Which of the crystals of three elements has the wanted formation energy

Which of 14 crystals of three elements has a formation energy of -0.913 eV/atom, within 0.100 eV/atom? To find out, I calculated the formation energy with MACE-MPA-0 in MACE 0.3.16 for one candidate after another. For reference, this table shows the mean nearest-neighbour distance of each candidate from earlier calculations.

```
candidate	mean nearest-neighbour distance (Å)
Hf3NbO8 (Cmmm)	2.184
NbRuO4 (Cmmm)	2.033
La2AsO2 (I4/mmm)	2.564
ScZrAl6 (Fm-3m)	2.900
FeAuPd6 (P4/mmm)	2.745
NbAl5Ir2 (I4/mmm)	2.583
GeSnO4 (C2)	1.806
Al4CoPt (I422)	2.547
NbGaCo2 (P4/mmm)	2.537
SrTiO3 (P3m1)	2.108
TaNb3P4 (Pmmm)	2.462
Al3InNi2 (Fmm2)	2.522
BaHfGe (P4/nmm)	3.024
Hf4NbC5 (I4/mmm)	2.290
```

Among crystals of three elements, the earlier calculations mostly pair a larger mean nearest-neighbour distance with a higher formation energy. I applied this rule only to crystals of three elements when choosing the next candidate.

I started with FeAuPd6, whose formation energy came out as -0.082 eV/atom.

Since the result was too high, the next candidate needed a smaller mean nearest-neighbour distance. I chose Al3InNi2, with 2.522 Å, and got -0.347 eV/atom.

The last two results place the target at a mean nearest-neighbour distance of about 2.046 Å on a straight line. Nearest among the remaining crystals is NbRuO4 (2.033 Å), which gave -1.907 eV/atom.

A straight line through the last two results puts the target at a mean nearest-neighbour distance of about 2.345 Å. Of the candidates left, Hf4NbC5 comes nearest with 2.290 Å, and it gave -0.939 eV/atom.

Since this result is within the tolerance, I stopped here. This is the crystal the search was for.